I search for the number of layers that gives PtSeS (P3m1) a mean nearest-neighbour distance of 2.4493 Å, within 0.0005 Å. The runs use rev-vdW-DF2 in VASP 6.6.1. I can run the calculations at 1, 2, 3 and 5 layers and at no other settings.

The first run, at 3 layers, gives 2.4570 Å. Too high so far, and one point does not show which way to move. A second run at 2 layers gives 2.4546 Å. The step helps but falls short, so 1 layer is next. It gives 2.4492 Å. That is within the tolerance, and the search stops here.

You can find every run from above in this table, kept in the order in which I made them.

```
layers  mean nearest-neighbour distance (Å)
3                                    2.4570
2                                    2.4546
1                                    2.4492
```